We want to find, among 13 crystals of space group R-3, one with a band gap of 4.9 eV, give or take 0.2 eV. I calculate the band gap with WC in Quantum ESPRESSO 7.5 for one candidate after the other. These values were computed on structures that had already been relaxed with PBEsol.

For every candidate the mean atomic mass is already available, as shown in the following table.

| candidate | mean atomic mass (u) |
|---|---|
| MgTiO3 | 24 |
| Li2TaNbO6 | 38 |
| Al2O3 | 20 |
| Li8ZrO6 | 16 |
| Li8SnO6 | 18 |
| GaInO3 | 47 |
| AgBiO3 | 73 |
| KTaO3 | 54 |
| Li2NbBiSe6 | 79 |
| La2ScAlO6 | 45 |
| Li8PbO6 | 24 |
| Na2WSnO6 | 44 |
| LiNbO3 | 30 |

What helps here is that, for crystals of space group R-3, earlier results show a higher mean atomic mass mostly going with a smaller band gap. I picked candidates on that basis.

1. The first calculation, for La2ScAlO6, gave 4.5 eV.
2. Since the result is below the target, I moved to a lower mean atomic mass and took Li2TaNbO6 (38 u), which gave 2.9 eV.
3. Here the rule of thumb failed: Li2TaNbO6 moved the result away from the target. Other things besides the mean atomic mass play a part, and the search went on. Since the result is below the target, I moved to a lower mean atomic mass and took Li8SnO6 (18 u), which gave 4.0 eV.
4. That is too low, so the next candidate has a lower mean atomic mass: Li8ZrO6, with 16 u. It gave 5.0 eV.

Since that is close enough to 4.9 eV, this crystal is the one the search was meant to find, and the search ends after four runs.